### Searching crystals that contain cadmium for a target effective electron mass

Here we go through 12 crystals that contain cadmium, calculating the effective electron mass of one at a time with PBEsol in GPAW, until one reaches 0.072 mₑ within 0.010 mₑ. From earlier calculations, the candidates have the following minimum direct gaps.

| candidate | structure | minimum direct gap (eV) |
|---|---|---|
| Mg2Cd2SiGeO8 | Imm2 | 1.717 |
| Cd2PbTe3 | Imm2 | 1.477 |
| Cd4Te3Se | I-42m | 0.576 |
| ZnCdSi2O6 | Cm | 1.403 |
| Cd5HgSeS5 | P3m1 | 0.428 |
| NaCdF3 | cubic perovskite | 4.466 |
| K2CdSiS4 | I-42m | 2.176 |
| MgCd3Sn2O8 | Pm | 0.940 |
| Zn3CdTe4 | Cm | 0.996 |
| MgZn3Cd2O6 | Cm | 0.469 |
| NaCdHBr2 | Pmmm | 2.422 |
| BeCd3Se2S2 | P3m1 | 0.835 |

Earlier results for crystals that contain cadmium show that those with a larger minimum direct gap mostly have a larger effective electron mass. This guides the choice of candidates. For Mg2Cd2SiGeO8, the first candidate, the effective electron mass is 0.277 mₑ. We need a lower value, so we choose Cd5HgSeS5 with its smaller minimum direct gap of 0.428 eV. It gives 0.074 mₑ. This crystal meets the target of 0.072 mₑ, so the search stops after two runs.